This section finds, by PBEsol calculations in VASP 6.6.1, the strain along [100] under uniaxial stress at which the volume per atom of TaNbN2 (Pm) comes within 0.010 Å³ of 11.360 Å³. Calculations are available only at -2, -1, 0, +1 and +2 %.

Run 1: 0 %, result 11.249 Å³.

The result is too low. The next setting, +2 %, was taken on the side indicated by the fact that stretching a crystal usually gives it more volume. It gave 11.360 Å³. This satisfies the tolerance for the target value 11.360 Å³, and the search ends after two runs.